At which biaxial strain in the (0001) plane does the mean nearest-neighbour distance of Zr2Rh3Mo (R-3m) reach 2.7045 Å, within 0.0020 Å? Calculations with PBE in VASP are used to find out. Runs can be done only at -3, -1.5, 0, +1.5 and +3 %, and at no other settings.

The search opens with a run at 0 %. The result is 2.7137 Å.

Since the result is above the target and one run cannot show the way, the next run is at +1.5 %. It comes out at 2.7050 Å. That falls within tolerance, which finishes the search in two runs.